# Pressure required for a target effective hole mass in Mg5Zn3S8 (R3m)

The question is which pressure brings the effective hole mass of Mg5Zn3S8 (R3m) to 0.916 mₑ, within 0.007 mₑ. Calculations with PBE in VASP answer it. The available settings are limited to 0, 2.5, 5 and 10 GPa.

Run 1 at 0 GPa yields 0.960 mₑ. Run one sat at the edge of the available settings and came out too high. With one side left to search, 2.5 GPa is next. Result: 0.937 mₑ. By a linear estimate the target lies at about 4.8 GPa. The next run is at the nearest available setting, 5 GPa: 0.904 mₑ. Result: no suitable setting. The target, 0.916 mₑ, is bracketed by 2.5 GPa and 5 GPa, which are adjacent among the available settings. Neither is within tolerance. The nearest value, 0.904 mₑ, comes from 5 GPa. Interpolating linearly gives about 4.1 GPa.